Calculations with PBE in CP2K are used to determine the biaxial strain in its plane at which Sb2TeSe2 (single layer) attains a minimum direct gap of 1.082 eV, to within 0.007 eV. The search is confined to the settings -3, -1.5, 0, +1.5 and +3 %, since these are the only ones at which a run can be made.

Starting at 0 %, one obtains 1.040 eV. As the result is too low and one run is not enough to tell the direction, we try +3 % next, which gives 0.940 eV. Drawing a straight line through the last two points, one expects the target near −1.3 %. The run at −1.5 %, the nearest setting to this, yields 1.060 eV. A linear estimate from the last two results places the target at about −2.3 %, so the next run is made at −3 %, the closest setting available, and gives 1.086 eV. The result falls within the tolerance of the target, and the search is complete after four runs.

All of these calculations are gathered in the table that follows, in the order in which they were performed.

| strain (%) | minimum direct gap (eV) |
|---|---|
| 0 | 1.040 |
| 3 | 0.940 |
| −1.5 | 1.060 |
| −3 | 1.086 |